Among 8 crystals of space group P4/mmm that contain selenium, we seek one whose elastic constant C33 is 111.01 GPa within 2.00 GPa, calculating candidates one by one with rev-vdW-DF2 in CP2K 2026.2. Values of the mean nearest-neighbour distance, known from earlier calculations, are given for each candidate in the table below.

```json
[
  {"candidate": "Sn2Pb2TeSe2S", "mean nearest-neighbour distance (Å)": 3.0410},
  {"candidate": "K3BaSe2I", "mean nearest-neighbour distance (Å)": 3.3570},
  {"candidate": "K3BaSe2Cl", "mean nearest-neighbour distance (Å)": 3.2189},
  {"candidate": "K3BaSe2Br", "mean nearest-neighbour distance (Å)": 3.2782},
  {"candidate": "Ge2TeSe", "mean nearest-neighbour distance (Å)": 2.9399},
  {"candidate": "Cd2TeSe", "mean nearest-neighbour distance (Å)": 2.9636},
  {"candidate": "Pb2TeSe", "mean nearest-neighbour distance (Å)": 3.2178},
  {"candidate": "Sn2TeSe", "mean nearest-neighbour distance (Å)": 3.1452}
]
```

Earlier results for crystals of space group P4/mmm that contain selenium show that those with a larger mean nearest-neighbour distance mostly have a lower elastic constant C33, and this guides the choice of candidates.

Sn2TeSe comes first and gives 115.69 GPa. The next candidate, Pb2TeSe, has a larger mean nearest-neighbour distance of 3.2178 Å, chosen because the last result was too high. Its result is 111.67 GPa. This is the crystal sought, and the search ends.